Among 11 crystals of space group P-6m2, we look for one with an elastic constant C12 of 175 GPa within 6 GPa. r2SCAN calculations in the unnamed code handle one candidate after the other.

From earlier calculations, the volume per atom of every candidate is known:

```
candidate   volume per atom (Å³)
VMo3N4                      9.69
NbMo3N4                    10.20
AlGaIn2Se6                 24.59
HfTi2NbN4                  10.34
TaNb2P3                    15.94
TiNbAlC                    14.15
TaNb2CN2                   11.04
BaAlSi                     27.90
WMo3N4                     10.01
TaNb3N4                    10.64
ScAlBi2O6                  13.74
```

This trend holds for crystals of space group P-6m2 in earlier results: as the volume per atom gets larger, the elastic constant C12 mostly gets lower. It guides which candidate comes next.

First, we calculate HfTi2NbN4 and obtain 164 GPa.

That is too low, so the next candidate has a smaller volume per atom: VMo3N4, at 9.69 Å³. It gives 177 GPa.

This is the crystal the search looks for, so the search stops.